We look for the share of Al replaced by Ga that brings the longitudinal speed of sound of Al4PN3 (Pm) to 6.93 km/s, with a tolerance of 0.10 km/s. Each run uses SevenNet-l3i5 in SevenNet. For this task, you pick your runs from 0, 25, 50 and 75 % and from nothing else.

The search begins at 25 %, which gives 7.90 km/s. The value is above the target. A single run gives no direction, so you try 75 % next and get 6.36 km/s. A straight line through the last two runs reaches the target at about 56 %. The nearest available setting is 50 %, which gives 6.91 km/s. With this result the search is complete.